## Tuning the mean nearest-neighbour distance of TaWMoN3 (R3) by biaxial strain in the (0001) plane

To find the biaxial strain in the (0001) plane at which the mean nearest-neighbour distance of TaWMoN3 (R3) comes to 2.1942 Å within 0.0009 Å, we ran PBE calculations in the unnamed plane-wave code. Runs were only possible at -1.5, -0.75, 0, +0.75 and +1.5 %.

At 0 %, the first calculation gave 2.1985 Å. Because stretching a crystal usually moves its atoms apart and the last result was too high, the next setting followed directly: -1.5 %. Its run gave 2.1892 Å.

The last two runs, joined by a straight line, pointed to about -0.69 %. The next run was at -0.75 %, the nearest available setting, and gave 2.1939 Å. With that, the target was met and the search was closed.